The task is to find, among 17 crystals of four elements, a crystal whose effective hole mass lies within 0.10 mₑ of 1.00 mₑ. Candidates are calculated one after the other with PBE+D3 in SIESTA. Before these calculations, the structures were relaxed with PBE.

Values of the minimum direct gap for all candidates come from earlier calculations and are shown here.

| candidate | structure | minimum direct gap (eV) |
|---|---|---|
| KLaSn2O6 | P4/mmm | 1.4 |
| LuAl2GaO6 | R3 | 3.8 |
| Zn2Cd3TeSe4 | Cm | 0.7 |
| Cd3TeSeS | Imm2 | 0.6 |
| Ga10SbAsP8 | Pm | 0.4 |
| AlGaIn2Se6 | Cm | 0.9 |
| Al10SbAsP8 | Pm | 0.4 |
| AlInCdO4 | R3m | 1.0 |
| Cs2CdSnI6 | P4/m | 1.5 |
| AlGaIn2S6 | Cm | 1.3 |
| MgZn2CdTe4 | Pm | 1.3 |
| Mg2SiSnN4 | I-4 | 2.4 |
| AlGaInAs3 | Cm | 0.4 |
| ZnCdHgS3 | Cm | 0.8 |
| Cs2SnPbI6 | P4/m | 1.0 |
| MgZn2CdO4 | R3m | 0.6 |
| Mg3Zn3Cd2O8 | P3m1 | 0.7 |

Earlier results for crystals of four elements show that those with a larger minimum direct gap mostly have a larger effective hole mass. This guides the choice of the next candidate.

The search starts with MgZn2CdTe4, which gives an effective hole mass of 0.24 mₑ.

The result lies below the target. The next candidate therefore has a larger minimum direct gap: Mg2SiSnN4, at 2.4 eV, which gives 1.08 mₑ.

This is the crystal sought, since its result meets the target of 1.00 mₑ.